You wanted to know what pressure brings the lattice parameter a of Mg6Sb3As (R-3m) to 8.97 Å, give or take 0.01 Å. I ran TPSS calculations in VASP to find out. I should mention that I'm limited to 0, 1, 2, 3 and 4 GPa, and runs at any other setting aren't possible.

To begin with I did a run at 0 GPa and got 9.11 Å. So far the value had come out too high. As pressure usually shortens the lattice parameters, the sensible next step was 1 GPa, and that run gave 9.04 Å. A straight line through the last two runs reaches the target at about 2.0 GPa. The nearest available setting is 2 GPa, which gave 8.97 Å. That falls within the tolerance, so no further runs were needed.

Below is a summary of each run mentioned above, kept in the order I ran them.

```
pressure (GPa)  a (Å)
0                9.11
1                9.04
2                8.97
```